### Finding a crystal with a wanted density of states near the Fermi level among films that contain zirconium

Among 10 films that contain zirconium, which has a density of states near the Fermi level of 0.600 states/eV per atom? We accept a deviation of 0.020 states/eV per atom. The density of states near the Fermi level comes from PBEsol calculations in GPAW, one candidate at a time.

We already know the mean nearest-neighbour distances from earlier calculations. They are:

```
candidate        crystal structure                     film  mean nearest-neighbour distance (Å)
RbZrFeAs2(100)               I-4m2                    8.4 Å                               2.6597
ZrHfNbN3(110)                 I4mm                    6.7 Å                               2.1604
Sc2ZrN3(110)                     –  10 Å, Zr at the surface                               2.1513
ZrTaC2(11-20)                 R-3m                    9.6 Å                               2.1702
ZrTa2C3(001)                I4/mmm                    6.8 Å                               2.1868
ZrRu(110)                CsCl type                   11.4 Å                               2.7342
ZrTiSi2(100)                     –   7 Å, Zr at the surface                               2.6592
BaZrPI(11-20)                  R3m                    6.1 Å                               2.7733
ZrTa2W3Si3(010)                  –   9 Å, Zr at the surface                               2.5371
ZrP2(010)                     Pnma                    3.5 Å                               2.3330
```

Earlier results for films that contain zirconium link the two properties: a larger mean nearest-neighbour distance usually means a higher density of states near the Fermi level. We use this to choose.

The first candidate is ZrTa2C3(001). Its density of states near the Fermi level comes out as 0.253 states/eV per atom.

The value is too low. Next comes ZrTiSi2(100), whose mean nearest-neighbour distance is larger, at 2.6592 Å. It gives 0.534 states/eV per atom.

The last two results, joined by a straight line, point to a mean nearest-neighbour distance of about 2.7702 Å. Nearest among the remaining crystals is BaZrPI(11-20), with 2.7733 Å. Its result is 0.693 states/eV per atom.

With a straight line through the last two results, we expect the target near a mean nearest-neighbour distance of 2.7066 Å. We take ZrRu(110) (2.7342 Å) and get 0.676 states/eV per atom.

This lies above the target. We move to a smaller mean nearest-neighbour distance and pick RbZrFeAs2(100) (2.6597 Å). It gives 0.611 states/eV per atom.

So this crystal is the one. The search took five runs.